This page records a search among 15 crystals that contain silicon for a minimum direct gap of 4.799 eV, with a tolerance of 0.100 eV. Each candidate is calculated in turn with HSE06@PBE in GPAW 26.7.0. Structures were not relaxed in these runs but taken from a prior relaxation with LDA.

The mean atomic mass of all candidates is already available, as shown in the following table.

| candidate | structure | mean atomic mass (u) |
|---|---|---|
| Si3Ge3N8 | C2 | 29.6 |
| Mg2SiSnN4 | I-4 | 31.4 |
| SiSnCO6 | P2 | 28.3 |
| SiC | P6_3mc | 20.0 |
| Hf3Si3N8 | R3 | 52.3 |
| ZrSiO4 | Cmmm | 30.6 |
| SiGeSn2O8 | C2/m | 38.8 |
| ZrSi3O8 | Cmmm | 25.3 |
| MgSiO3 | C2/c | 20.1 |
| Si2GeN4 | R3m | 26.4 |
| SnSiO4 | P-42_1m | 35.1 |
| MgSiAs2 | Pna2_1 | 50.6 |
| ZrSiO4 | Amm2 | 30.6 |
| Si2SnO6 | C2 | 30.1 |
| Hf2SiGeO8 | C2/m | 48.8 |

For crystals that contain silicon, previous results suggest that the minimum direct gap is usually smaller when the mean atomic mass is higher. This steers the search.

The first candidate is ZrSi3O8, and its minimum direct gap comes out as 5.137 eV. Too high, then, so we look for a higher mean atomic mass and pick SiSnCO6 (28.3 u). The result is 4.768 eV. That makes this the crystal we were after, and the search is complete.